The question is which biaxial strain in the (001) plane brings the volume per atom of Rb2PdF6 (Fm-3m) to 17.17 Å³, within 0.03 Å³. Calculations with rev-vdW-DF2 in CP2K 2026.2 answer it. The available settings are limited to -3, -2, -1 and 0 %.

Starting at 0 %, the calculation gives 17.60 Å³.

Stretching a crystal usually gives it more volume. With the value too high, the next run uses -2 % and gives 17.17 Å³.

The result lies within tolerance. Total: two runs.